We used Quantum ESPRESSO with PBE to work out which biaxial strain in the (001) plane gave LiYO2 (P2_1/c) a mean nearest-neighbour distance of 2.0039 Å, allowing 0.0020 Å either way. Only the settings -2.4, -1.2, 0, +1.2 and +2.4 % are admissible for the calculations.

At 0 %, the starting point, the calculation gave 1.9935 Å. At this point the value was too low. We knew that stretching a crystal usually moves its atoms apart, so we moved to +1.2 %, which gave 2.0050 Å. This result was close enough to the target of 2.0039 Å, and the search ended after two runs. For exactly 2.0039 Å, interpolating between the runs gave a setting of about +1.09 %.